Adjusting the biaxial strain in the (10-10) plane to set the volume per atom of Cd2Sn2Se3S (R3m)

The search concerned Cd2Sn2Se3S (R3m): at which biaxial strain in the (10-10) plane would its volume per atom be 23.33 Å³, within 0.03 Å³? It was carried out with LDA in VASP. Only the settings -1, 0, +1 and +2 % were open to calculation.

The first run, at 0 %, gave 23.12 Å³.

The current result was too low. As stretching a crystal usually gives it more volume, the setting was moved to +1 %, where the value came out at 23.32 Å³. With this value inside the tolerance, the search was complete after two runs.